Search for a target band gap among crystals of three elements

This section looks for a band gap of 6.382 eV, to within 0.300 eV, among 13 crystals of three elements. The band gap of each candidate is computed separately with DD-r2SCANH in VASP. Before these calculations, all structures had been relaxed with PBEsol. The known mean atomic mass of the candidates is as follows.

```
candidate  structure  mean atomic mass (u)
SrMg2O3         Immm                  30.7
Li3VO4         I-42m                  17.0
ZnCd3Te4       P-43m                 114.1
NbTlF8          Amm2                  44.9
Li3BiO4        I-42m                  36.7
KHS           Pmc2_1                  24.1
NaHS          Pmc2_1                  18.7
Ga3SbP2         Imm2                  65.5
B3SbP2          Imm2                  36.0
Al2AsP        Pmn2_1                  40.0
PbTiO3          Amm2                  60.6
Li3PO4         I-42m                  14.5
NbGaF8          Cmmm                  31.5
```

The choice is guided by earlier results for crystals of three elements, in which a higher mean atomic mass mostly coincides with a smaller band gap.

1. Starting with Li3PO4, the result is 10.340 eV.
2. This is too high, so a crystal with a higher mean atomic mass is next: NbTlF8, with a mean atomic mass of 44.9 u. It gives 5.524 eV.
3. A linear estimate from the last two results places the target near a mean atomic mass of 39.5 u. The closest remaining candidate is Al2AsP, at 40.0 u, with 2.536 eV.
4. Contrary to the rule of thumb, Al2AsP lies further from the target. The mean atomic mass alone does not decide the result, and the search goes on. Being below the target, this calls for a lower mean atomic mass. Li3VO4, at 17.0 u, gives 7.314 eV.
5. Joining the last two results by a straight line gives about 21.5 u as the mean atomic mass for the target. KHS, with 24.1 u, is nearest among those left and gives 6.229 eV.

With a result inside the tolerance, this is the crystal sought, found after five runs.